Thickness of a film with (100) faces required for a target mean nearest-neighbour distance in FeMoAs2 (Pmn2_1)

The question considered is which thickness of a film with (100) faces brings the mean nearest-neighbour distance of FeMoAs2 (Pmn2_1) to 2.3108 Å, with a tolerance of 0.0050 Å. It is answered by PBE calculations in the unnamed plane-wave code. Calculations are available only at the following settings: 5, 6.7, 8.4 and 10 Å.

At 8.4 Å, the initial calculation yields 2.4102 Å. Being too high, the result calls for a second run. With no direction known from one run, 10 Å is chosen, giving 2.4208 Å. The last step moved away from the target, so the next run is made on the other side, at 6.7 Å. It gives 2.3985 Å. Moving further in the same direction, the next run is made at 5 Å. It gives 2.3133 Å. As the result falls within the tolerance, the search is complete.